### The biaxial strain in its plane at which GaIn3Se4 (single layer) reaches a target band gap

At which biaxial strain in its plane does the band gap of GaIn3Se4 (single layer) come to 1.33 eV? We accept results within 0.03 eV. The calculations use PBEsol in GPAW 26.7.0. Only the following settings are possible for the runs: 0, +1, +2 and +4 %.

We start at +1 %. The result is 1.44 eV. The value is too high. With only one run, we do not know which direction helps. We try 0 % next and get 1.61 eV. From the last two runs, a straight line puts the target near +1.6 %. We use +2 %, which is nearest. This gives 1.27 eV. +1 % and +2 % are neighbouring settings. Their results enclose the target of 1.33 eV. Still, both miss the tolerance. The nearer result is for +2 %, at 1.27 eV. A straight line between them meets the target at about +1.6 %.